**Adjusting the mean nearest-neighbour distance of Si3SnO8 (Immm) by varying the biaxial strain in the (010) plane**

The question is at which biaxial strain in the (010) plane the mean nearest-neighbour distance of Si3SnO8 (Immm) reaches 1.8261 Å, within 0.0030 Å. Calculations with MACE-MPA-0 in MACE provide the answer. Calculations are available only at -3, -1.5, 0, +1.5 and +3 %, so the search is confined to these settings.

The search begins at -3 %, where the value is 1.7844 Å. It is known that stretching a crystal usually moves its atoms apart. As the result so far was too low, the search continued with -1.5 %, yielding 1.7988 Å. A straight line through the last two results reaches the target at about +1.3 %. The nearest available setting is +1.5 %, which gives 1.8264 Å. This lies within the tolerance, and the search ended there.